Matching a wanted formation energy within a set of crystals that contain chlorine

The question is which of 8 crystals that contain chlorine has a formation energy of -1.873 eV/atom, within 0.070 eV/atom. We calculate the formation energy one candidate at a time, with PBE in CP2K. Earlier calculations give the mean nearest-neighbour distance of each candidate, as listed below.

```
candidate,mean nearest-neighbour distance (Å)
InCuPCl (P-6m2),2.618
LiNiClO6 (P312),1.789
LiInPCl (P-6m2),2.490
Ca2PbCl6 (P-3m1),2.921
Cs2ZrWCl6 (P-3m1),2.768
Al7CCl12 (R-3),2.338
KGeAsCl2 (P-6m2),2.697
Cs2TiWCl6 (P-3m1),2.725
```

In earlier results for crystals that contain chlorine, the mean nearest-neighbour distance and the formation energy mostly move in opposite directions: a larger mean nearest-neighbour distance tends to come with a lower formation energy. This informs which candidate we take. The first candidate is Al7CCl12, and its formation energy comes out as -0.905 eV/atom. The result exceeds the target. Next comes Cs2ZrWCl6, with a larger mean nearest-neighbour distance of 2.768 Å, and it gives -1.385 eV/atom. That is too high, so we turn to a crystal with a larger mean nearest-neighbour distance: Ca2PbCl6, whose mean nearest-neighbour distance is 2.921 Å. It gives -2.024 eV/atom. Let us take stock. The results so far, read together with the guiding rule, place the wanted mean nearest-neighbour distance between 2.768 Å and 2.921 Å, with -1.873 eV/atom as the aim. No candidate we have not yet tried falls inside that window, so the search stops here. The nearest we came was -2.024 eV/atom, for Ca2PbCl6.